The question is which of the 11 crystals that contain tungsten reaches a formation energy of -0.231 eV/atom within 0.020 eV/atom. Each candidate gets its own calculation with PET-OMat-S in UPET.

For each candidate, the mean nearest-neighbour distance is already known from earlier calculations. The values follow.

| candidate | structure | mean nearest-neighbour distance (Å) |
|---|---|---|
| Re2W5 | C2/m | 2.7102 |
| HfFe4W | P6_3mc | 2.5074 |
| W4Mo3 | Fmmm | 2.7475 |
| TiVW | Imma | 2.7106 |
| Hf3W3Mo2N8 | Pm | 2.2042 |
| Ta2Nb2WGe5 | R-3m | 2.6149 |
| Ru2W3Si10 | C2/m | 2.5315 |
| W3Mo4 | R-3m | 2.7060 |
| Ta2PtWGe4 | Pm | 2.6035 |
| Rh2WMo | P4/mmm | 2.7515 |
| TiV2W | Heusler | 2.6828 |

In crystals that contain tungsten, mean nearest-neighbour distance and formation energy mostly rise together, according to earlier results. So a larger mean nearest-neighbour distance points to a higher formation energy. This guides the choice.

1. The search starts with W3Mo4. The result is 0.389 eV/atom.
2. The value is too high. So the next pick is HfFe4W, whose mean nearest-neighbour distance is smaller, at 2.5074 Å. It gives -0.118 eV/atom.
3. The result is above the target, so a crystal with a smaller mean nearest-neighbour distance comes next. This is Hf3W3Mo2N8, with 2.2042 Å. Its result is -0.873 eV/atom.

Nothing was found in three runs. By the search rule and the results so far, the mean nearest-neighbour distance of the wanted crystal lies between 2.2042 Å and 2.5074 Å. No candidate left to try falls there. The closest was HfFe4W's, -0.118 eV/atom.